Volume per atom of Hg2TeSe (R3m) as a function of strain along [0001] under uniaxial stress

We determine, with PBE calculations in GPAW, the strain along [0001] under uniaxial stress that brings the volume per atom of Hg2TeSe (R3m) to 33.841 Å³ within 0.030 Å³. Calculations are available only at -2, -1, 0, +1 and +2 %.

A first calculation at 0 % gives 33.702 Å³.

Given that stretching a crystal usually gives it more volume and that the present value is too low, the next run uses +1 %. Its result is 33.848 Å³.

The target value 33.841 Å³ is reached within the tolerance, which ends the search.